**Finding a crystal with a chosen elastic constant C44 among crystals of space group P3m1**

Task: among 13 crystals of space group P3m1, find one with an elastic constant C44 of 16.29 GPa, within 3.00 GPa. I compute one candidate at a time, using PET-OMat-S in UPET. Known mean nearest-neighbour distances of the candidates, from earlier calculations:

| candidate | mean nearest-neighbour distance (Å) |
|---|---|
| Al2BSbAs2 | 2.3835 |
| Ge4SnC | 2.2896 |
| InB2AsP2 | 2.1069 |
| ScGaInN3 | 2.2303 |
| Ta2Nb3MoC6 | 2.2193 |
| Si3Ge2C | 2.1607 |
| Ti2Al9Ni2Cu2 | 2.5026 |
| Li18Ga5Si3 | 2.5650 |
| TaNbMo | 2.7830 |
| TiCuAg | 2.6992 |
| AlGa2SbAs2 | 2.5184 |
| MgMnTe2 | 2.7698 |
| K3NaAg8 | 3.0740 |

For crystals of space group P3m1, I know from earlier results that the elastic constant C44 is mostly lower when the mean nearest-neighbour distance is larger. I pick candidates accordingly.

1. I begin with MgMnTe2 and get an elastic constant C44 of 9.99 GPa.
2. Below target. The next choice is Li18Ga5Si3, with a smaller mean nearest-neighbour distance of 2.5650 Å, giving 15.55 GPa.

This crystal fits, which ends the search.